At which pressure does the maximum zone-centre phonon frequency without LO shift of LaNbO4 (C2/c) reach 801.59 cm⁻¹, to within 1.00 cm⁻¹? Calculations with PBEsol in VASP 6.6.1 can answer that. The search is confined to 0, 4, 8 and 12 GPa, as these are the only settings at which runs can be made.

At 0 GPa, the starting point, the result is 784.56 cm⁻¹. A shortfall at the very edge of the range tells us where not to look. The search therefore continues on the one remaining side with 8 GPa, which returns 801.91 cm⁻¹. That meets the target within the tolerance, so no further runs are needed. Strictly, interpolation between the runs suggests 801.59 cm⁻¹ is hit at about 7.85 GPa.